### Finding the share of La replaced by Y that gives La3AlO6 (Cmc2_1) a chosen mean nearest-neighbour distance

For La3AlO6 (Cmc2_1), we look for the share of La replaced by Y that gives a mean nearest-neighbour distance of 2.0190 Å within 0.0040 Å. The mean nearest-neighbour distance is calculated with r2SCAN, using VASP 6.6.1. For this question, the set of allowed settings is fixed: 0, 33.3, 66.7, 83.3 and 100 %.

Starting at 100 %, the calculation gives 1.9858 Å. The result of the first run, made at the edge of the range of settings, was below the target. This leaves settings on one side only. Of these, 66.7 % is run next, with the result 2.0012 Å. The linear estimate from the last two runs is about 28 %. At 33.3 %, the nearest available setting, the result is 2.0179 Å. The result meets the target of 2.0190 Å within the tolerance. The search stops here.